Screening crystals that contain manganese for a target net spin moment per atom

To find which of 8 crystals that contain manganese has a net spin moment per atom of 0.998 μB within 0.020 μB, I calculated the net spin moment per atom for one candidate at a time with optB88-vdW in SIESTA. Before these calculations, the structures had been relaxed with a different method, PBEsol.

From earlier calculations we already know the density of states near the Fermi level of each candidate:

```
candidate           DOS within 0.2 eV of the Fermi level (states/eV per atom)
MgMn2Ni4Si (R-3m)                                                         0.6
MnFeCo3Ni3 (P4mm)                                                         1.2
MnNiPd2O4 (P2/m)                                                          0.5
Mn4Fe5Pt (P4/mmm)                                                         1.2
Mn2CoIrGe2 (P-6m2)                                                        0.7
MnFeNi5Pt (P4/mmm)                                                        0.8
Mn2Ni4HgSi (R-3m)                                                         0.6
MnFeCo3Pd3 (Amm2)                                                         1.0
```

A rule of thumb from earlier work on crystals that contain manganese: where the density of states near the Fermi level is higher, the net spin moment per atom is mostly larger. This guides the choice here. First up is MnFeCo3Ni3, with a net spin moment per atom of 1.302 μB. Too high. A lower density of states near the Fermi level should help, so MnFeCo3Pd3 is next, with a density of states near the Fermi level of 1.0 states/eV per atom, and it gives 1.527 μB. With MnFeCo3Pd3 the value went the wrong way, which shows that the density of states near the Fermi level is not the only factor. To bring the value down, the next candidate needs a lower density of states near the Fermi level. That is MnNiPd2O4, with 0.5 states/eV per atom, which gives 0.522 μB. The linear estimate through the last two runs is a density of states near the Fermi level near 0.7 states/eV per atom. The best match left is Mn2CoIrGe2, with 0.7 states/eV per atom, giving 0.990 μB. So this crystal is the one, found after four runs.